**Target band gap for Ga3AlN4 (Cm): search over the shear strain between [001] and [010]**

For Ga3AlN4 (Cm), the shear strain between [001] and [010] is to be found at which the band gap comes to 4.09 eV, with a tolerance of 0.01 eV. The runs are done with GLLB-SC in GPAW 26.7.0. All structures had been relaxed beforehand, with LDA. Only the settings 0, +1.5, +3 and +4.5 % can be used for the runs.

At 0 %, a value of 4.14 eV is found in the first run. Too high a value was returned by the first run, made at an extreme setting. This left settings on a single side, of which +3 % was taken next. It gave 4.03 eV. A straight line through the last two runs reaches the target at about +1.4 %. The nearest available setting, +1.5 %, gives 4.10 eV. This result is accepted, as it falls within the tolerance of the target. The search required three runs.